For 13 crystals that contain lithium, PBE calculations in Elk 10.4.9 determine the effective hole mass one crystal at a time until one matches 0.57 mₑ within 0.03 mₑ. The calculations start from structures already relaxed with PBEsol.

The following table lists the minimum direct gap for each candidate, taken from earlier calculations.

| candidate | minimum direct gap (eV) |
|---|---|
| LiI (rock salt) | 4.50 |
| Li3P (Fm-3m) | 3.44 |
| Li3P (P6_3/mmc) | 2.13 |
| Li2Se (antifluorite) | 3.50 |
| Li2Te (antifluorite) | 3.27 |
| Li2ZrN2 (P-3m1) | 2.41 |
| LiSbS2 (P-3m1) | 1.15 |
| LiAlO2 (R-3m) | 6.59 |
| BaLi2Se2 (I4/mmm) | 1.64 |
| Li3Sb (Fm-3m) | 2.47 |
| LiAgS (half-Heusler) | 0.56 |
| LiCl (rock salt) | 6.55 |
| Li2S (antifluorite) | 4.38 |

For crystals that contain lithium, earlier results link a larger minimum direct gap to a larger effective hole mass in most cases, and the choice of the next candidate follows this trend.

1. First, we calculate Li2S and obtain 0.72 mₑ.
2. To bring the value down, the next candidate is Li2Se, with a smaller minimum direct gap of 3.50 eV. It gives 0.57 mₑ.

This crystal reaches the target of 0.57 mₑ within the tolerance, and the search stops.